**Finding the biaxial strain in the (001) plane that gives NbIr2BiS8 (Pmn2_1) the wanted mean nearest-neighbour distance**

This entry tracks the search for the biaxial strain in the (001) plane that brings the mean nearest-neighbour distance of NbIr2BiS8 (Pmn2_1) to 2.404 Å, within 0.001 Å, using PET-MAD-S 1.6+D3(BJ) calculations in UPET. Keep in mind that results exist only at -2, -1, 0, +1 and +2 %.

Starting at 0 %, we get 2.408 Å.

The value so far is too high. Since stretching a crystal usually moves its atoms apart, the next setting to try is -1 %, which gives 2.406 Å.

Drawing a straight line through the last two results puts the target near -2.0 %. The nearest setting we can use is -2 %, with a result of 2.404 Å.

That is within the tolerance, so the search stops here.

All runs mentioned so far are collected below, in the order they were carried out.

| strain (%) | mean nearest-neighbour distance (Å) |
|---|---|
| 0 | 2.408 |
| -1 | 2.406 |
| -2 | 2.404 |